A wanted work function among films that contain germanium

Which of 11 films that contain germanium has a work function of 6.15 eV, within 0.06 eV? The work function is calculated with PBE in Quantum ESPRESSO, one candidate at a time. The mean nearest-neighbour distance of each candidate is known from earlier calculations:

| candidate | crystal structure | film | mean nearest-neighbour distance (Å) |
|---|---|---|---|
| Zr2Si3Ge(100) | C2 | 6.7 Å | 2.634 |
| BeGeAsP(11-20) | R3m | 5.7 Å | 2.231 |
| CoCuSiGe(010) | Pmn2_1 | 5.6 Å | 2.349 |
| YNi2Ge2(100) | I4/mmm | 6.1 Å | 2.448 |
| TiSiGe(001) | C2/c | 10.9 Å | 2.567 |
| RuGe(110) | CsCl type | 8.6 Å | 2.577 |
| Ge3Pb3S2O10(010) | – | 10 Å, S at the surface | 2.029 |
| MoGe2(101) | I4/mmm | 12.4 Å | 2.662 |
| CoGe(110) | CsCl type | 4.1 Å | 2.495 |
| Pt2SiGe(100) | Pmma | 9.9 Å | 2.466 |
| ZrGe(10-10) | NiAs type | 6.6 Å | 2.721 |

The choice is guided by a trend seen earlier for films that contain germanium. Those with a larger mean nearest-neighbour distance mostly show a smaller work function.

We start with CoCuSiGe(010). Its work function comes out as 4.82 eV. Too low, so a smaller mean nearest-neighbour distance is wanted next. Ge3Pb3S2O10(010), with 2.029 Å, gives 6.18 eV. That matches the target 6.15 eV within the tolerance, and the search ends after two runs.